We have 9 crystals that contain ruthenium and want the one whose density of states near the Fermi level is 1.36 states/eV per atom, give or take 0.04 states/eV per atom. Each candidate is calculated separately with LDA in SIESTA. Before these calculations, the structures had been relaxed with a different method, PBEsol.

The mean atomic mass of each candidate, known in advance, is listed here.

| candidate | mean atomic mass (u) |
|---|---|
| CoNiRu2 (P-6m2) | 80 |
| SrCaTaRuO6 (F-43m) | 51 |
| RuPbO3 (cubic perovskite) | 71 |
| Ni2PdRuSi2Ge2 (Pm) | 66 |
| Ba2TaRuO6 (P4/mmm) | 65 |
| TaRuN (P4/nmm) | 99 |
| Zr2RuSi (P6_3/mmc) | 78 |
| MnNi2Pt3Ru2 (Cmmm) | 120 |
| Ba2RuSnO6 (P4/mmm) | 59 |

What helps in picking candidates is that, for crystals that contain ruthenium, earlier results mostly pair a higher mean atomic mass with a higher density of states near the Fermi level.

The calculation for Ba2TaRuO6, the first candidate, gives 0.36 states/eV per atom. We are below the target, so I chose MnNi2Pt3Ru2, which has a higher mean atomic mass (120 u). The calculation gives 1.53 states/eV per atom. The result is above the target, so I moved to a crystal with a lower mean atomic mass, namely TaRuN (99 u). That gives 0.73 states/eV per atom. Result after three runs: no crystal found. What we computed and the rule behind the search both point to a mean atomic mass between 99 u and 120 u for the crystal we are after. Every untried candidate falls outside that range. The closest was MnNi2Pt3Ru2, at 1.53 states/eV per atom.